## Finding a crystal with a wanted formation energy among crystals that contain gallium

The aim is to find, among 14 crystals that contain gallium, a crystal whose formation energy is -2.33 eV/atom within 0.10 eV/atom. Each candidate is calculated in turn with PBE+U in VASP 6.6.1.

Known for all candidates is the mean atomic mass, listed here:

```
candidate     structure  mean atomic mass (u)
GaNi2BiO6            R3                  49.2
GdGa9Fe2         P6/mmm                  74.7
LiGaCoF6           P321                  27.7
Ga2CoO4          spinel                  37.5
La2GaCoO6           R-3                  50.2
VZn4GaO7           C2/c                  38.0
LaEuGa7Ni          P4mm                  83.8
Ga6Ni2B4O17          Cm                  29.3
Eu3Ho5MnGa3      P6_3mc                 128.7
Eu10AlGa3Ru6         R3                 118.1
Gd6Al8Ga8Pd7      Fm-3m                  84.9
V2Ga2O7           Fd-3m                  32.1
Na3Gd3GaAs4      P6_3mc                  82.7
Mg2GaNiO5          Ima2                  28.6
```

Earlier results for crystals that contain gallium link mean atomic mass and formation energy: where the mean atomic mass is higher, the formation energy is mostly higher. This rule guides the search.

First up is Gd6Al8Ga8Pd7, with a result of -0.68 eV/atom. That lies above the target. Choosing a lower mean atomic mass leads to Ga6Ni2B4O17, at 29.3 u, which gives -2.32 eV/atom. It is therefore the crystal that was sought, and no further candidates need checking.